### Setting the mean nearest-neighbour distance of ZnHgSeS (R3m) through the strain along [0001] under uniaxial stress

The aim here is to find the strain along [0001] under uniaxial stress that gives ZnHgSeS (R3m) a mean nearest-neighbour distance of 2.4035 Å within 0.0008 Å. All calculations were done with PBEsol in VASP 6.6.1. Only -1, 0, +1 and +2 % can be used as settings.

A first run at -1 % results in 2.4013 Å. I found the value to be too low. As stretching a crystal usually moves its atoms apart, the next setting to try was +1 %, and it gave 2.4094 Å. A linear estimate from the last two points gives about -0.5 %, so I chose the nearest available setting, 0 %. This yields 2.4051 Å. I could not find a setting within the tolerance. The target of 2.4035 Å falls between the results for the adjacent settings -1 % and 0 %. The nearest result is that of 0 %, 2.4051 Å. Linear interpolation between the two gives an estimate of about -0.4 % for the target.